Strain along [0001] under uniaxial stress required for a target volume per atom of Al4InP5 (R3m)

The strain along [0001] under uniaxial stress is sought at which Al4InP5 (R3m) has a volume per atom of 21.502 Å³ within 0.020 Å³. Each run is a PBE calculation in Quantum ESPRESSO. The accessible settings are limited to -3, -2, -1 and 0 %.

Starting at -2 % gives 21.629 Å³.

Because stretching a crystal usually gives it more volume, a value that is too high calls for a move to -3 %. That setting gives 21.508 Å³.

The target 21.502 Å³ is met within the tolerance, which ends the search after two runs.